# Which of the crystals that contain aluminium reaches the wanted elastic constant C13

This section describes a search among 16 crystals that contain aluminium for an elastic constant C13 of 38.9 GPa, within a tolerance of 4.0 GPa. Each candidate was calculated in turn with LDA as implemented in the unnamed plane-wave code. For each candidate, the volume per atom is already known from earlier calculations, as listed below.

| candidate | structure | volume per atom (Å³) |
|---|---|---|
| YScAl2O6 | R3 | 10.23 |
| InAlN2 | P3m1 | 12.58 |
| LuAl2BiO6 | P4/mmm | 9.87 |
| AlGa4In3P8 | R3m | 21.53 |
| Al3Co | P4/mmm | 13.51 |
| ScAl2BiO6 | P4/mmm | 9.71 |
| LaYAl2O6 | P4/mmm | 10.05 |
| Al3AsP2 | P3m1 | 20.77 |
| ScAlO3 | P6_3/mmc | 10.02 |
| LaScAl2O6 | P4/mmm | 9.78 |
| AlGaIn2O6 | P-6m2 | 10.91 |
| AlAs | wurtzite | 22.29 |
| ScAlGa2Se6 | R3 | 21.12 |
| AlInO3 | R3c | 9.90 |
| ScAlGa2O6 | R3 | 9.59 |
| YAl3O6 | R3 | 9.33 |

The choice is guided by earlier results for crystals that contain aluminium: those with a larger volume per atom mostly have a lower elastic constant C13. A first calculation for AlGaIn2O6 gives 147.5 GPa. Too high a value calls for a larger volume per atom. The next candidate is AlAs, at 22.29 Å³, and it gives 37.8 GPa. This crystal therefore meets the requirement, and no further candidates need to be calculated.